Selection of a crystal of prescribed Young's modulus from crystals that contain oxygen

Objective: one of 10 crystals that contain oxygen with a Young's modulus of 255.86 GPa, to within 8.00 GPa. Method: AM05+U in VASP, one candidate per run. For each candidate, the volume per atom is available from earlier calculations and is given in the table below.

\begin{tabular}{lr}
\hline
candidate & volume per atom (Å³) \\
\hline
TiO2 (P4\_2/mnm) & 10.789 \\
CaTiO3 (cubic perovskite) & 11.601 \\
GeO2 (P4\_2/mnm) & 9.619 \\
SrTiO3 (cubic perovskite) & 12.066 \\
SiO2 (P4\_2/mnm) & 7.866 \\
SrCaTi2O6 (Fm-3m) & 11.838 \\
GaInCu2O4 (P-3m1) & 12.316 \\
BaSrTiSnO6 (F-43m) & 13.138 \\
ScGaCu2O4 (P-3m1) & 11.805 \\
SnO2 (P4\_2/mnm) & 12.245 \\
\hline
\end{tabular}

The selection is guided by earlier results for crystals that contain oxygen: in these, the Young's modulus mostly falls as the volume per atom rises.

Initial candidate: GeO2, with 330.90 GPa.

Since the result is too high, the next candidate has a larger volume per atom. TiO2, with 10.789 Å³, gives 280.58 GPa.

The last two points, taken as linear, give a volume per atom of about 11.364 Å³ for the target. The nearest remaining candidate, CaTiO3 with 11.601 Å³, gives 271.95 GPa.

From a linear fit to the last two results, the target corresponds to a volume per atom near 13.115 Å³. BaSrTiSnO6, at 13.138 Å³, is calculated next: 250.53 GPa.

The crystal therefore matches the target of 255.86 GPa within tolerance, after four runs.